Calculations with CHGNet 0.3.0 in the chgnet package are used to find the biaxial strain in the (11-20) plane that brings the mean nearest-neighbour distance of Zn4SeS3 (P3m1) to 2.379 Å within 0.001 Å. Only the following settings can be evaluated: 0, +0.5, +1 and +1.5 %.

An initial run is made at 0 % and gives 2.368 Å. The value so far is too low. Since stretching a crystal usually moves its atoms apart, the next run uses +0.5 %, which gives 2.373 Å. Drawing a straight line through the two most recent results gives an estimate of about +1.10 %. At +1 %, the nearest setting available, the value is 2.379 Å. The result is close enough to the target, and the search stops after three runs.